We want to find the share of Ge replaced by Si at which Ge3SnO8 (C2/m) has a volume per atom of 9.97 Å³, give or take 0.07 Å³. To get there, we run SevenNet-0 in SevenNet 0.13.0. Keep in mind that the choices are 0, 33.3, 66.7 and 100 %. We can't do a run at any other setting.

First try: 66.7 %, which gives 9.48 Å³. That's too low, and from one run we can't tell which way to go, so we try 0 %. It gives 10.42 Å³.

A straight line through the last two runs hits the target at about 32 %. The nearest setting we can use is 33.3 %, which gives 9.96 Å³. This is close enough to 9.97 Å³, within the tolerance, so the search is done after three runs.